### Matching a prescribed Debye temperature within a set of crystals that contain thorium

Among 10 crystals that contain thorium, we search for one with a Debye temperature of 194.1 K within 4.0 K. Candidates are computed one by one using SevenNet-0 in SevenNet. Earlier calculations give the mean nearest-neighbour distance of each candidate, as listed below.

| candidate | structure | mean nearest-neighbour distance (Å) |
|---|---|---|
| ThRh2 | cubic Laves | 2.86 |
| ThOs2Ge2 | I4/mmm | 2.64 |
| ThNaCuS3 | Cmcm | 2.52 |
| Th2SiGeTe2 | P4/mmm | 3.08 |
| ThPb3 | Cu3Au type | 3.48 |
| Th8Cd3Cu | P422 | 3.11 |
| ThZr2O6 | C2/m | 2.09 |
| ThIr2 | cubic Laves | 2.88 |
| ThPt3 | Cu3Au type | 3.00 |
| ThNi2 | cubic Laves | 2.73 |

Guided by earlier results for crystals that contain thorium, in which a larger mean nearest-neighbour distance mostly accompanies a lower Debye temperature, the search picks candidates accordingly.

1. Starting with ThNi2 yields 126.0 K.
2. A smaller mean nearest-neighbour distance is needed, and ThNaCuS3 (2.52 Å) is calculated next, returning 192.7 K.

Since this agrees with the target of 194.1 K, the search ends with this crystal.